# Searching among films with (110) faces that contain sulfur for a crystal with a chosen electron affinity

Target for this search: an electron affinity of 5.2 eV, within 0.1 eV, among 9 films with (110) faces that contain sulfur. Candidates are calculated in turn with LDA in GPAW. These results rest on structures relaxed earlier with r2SCAN. Each candidate's band gap, taken from earlier calculations, appears in the following table.

| candidate | crystal structure | film | band gap (eV) |
|---|---|---|---|
| ZrSnS4(110) | Imma | 7.7 Å | 0.808 |
| SnSeS(110) | Imma | 8.0 Å | 0.573 |
| AgGaS2(110) | I-42d | 6.1 Å | 1.866 |
| CuInS2(110) | I-42d | 7.8 Å | 0.682 |
| ZnS(110) | zinc blende | 7.6 Å | 2.317 |
| NaHS(110) | P2_1/m | 8.7 Å | 2.966 |
| HfSnS4(110) | Imma | 10.3 Å | 1.038 |
| PbS(110) | rock salt | 8.3 Å | 1.222 |
| Pb2SeS(110) | P4/mmm | 12.0 Å | 1.064 |

For films with (110) faces that contain sulfur, earlier results indicate that electron affinity mostly falls where band gap is larger. The search uses this to pick candidates.

A first calculation on AgGaS2(110) yields 4.3 eV. Since the result is too low, PbS(110) is chosen next for its smaller band gap of 1.222 eV, and it gives 3.6 eV. The result for PbS(110) moved away from the target, against the rule of thumb, so band gap is not all that counts. The search goes on. Since the result is too low, SnSeS(110) is chosen next for its smaller band gap of 0.573 eV, and it gives 5.2 eV. That matches 5.2 eV closely enough, so the search stops after three runs.